# A target formation energy among crystals of space group P3_121

The question is which of 13 crystals of space group P3_121 has a formation energy of −0.88 eV/atom, within 0.08 eV/atom. We calculate the formation energy one candidate at a time, with PBE+U in VASP 6.6.1. From earlier calculations we already know the volume per atom of every candidate. They are collected here.

```
candidate	volume per atom (Å³)
MnBSbO5	12.1
SrVBO5	13.3
EuCu2GeSe4	24.7
BaCoO2	17.1
CaVAlO5	14.3
EuCu2GeS4	21.1
Li2TmNiO4	11.6
GdSiBO5	11.0
CrSnBO5	13.3
Li2EuSiO4	11.7
MnBPO5	10.2
VGaO4	17.2
SrLi2CrO4	12.4
```

We are guided by earlier results for crystals of space group P3_121, in which those with a larger volume per atom mostly show a higher formation energy. The first candidate is SrVBO5, and its formation energy comes out as −2.88 eV/atom. We are below the target, so we move to a larger volume per atom and take EuCu2GeSe4 (24.7 Å³). The result is −0.91 eV/atom. At −0.91 eV/atom, EuCu2GeSe4 lies within the tolerance, so the search ends after two runs.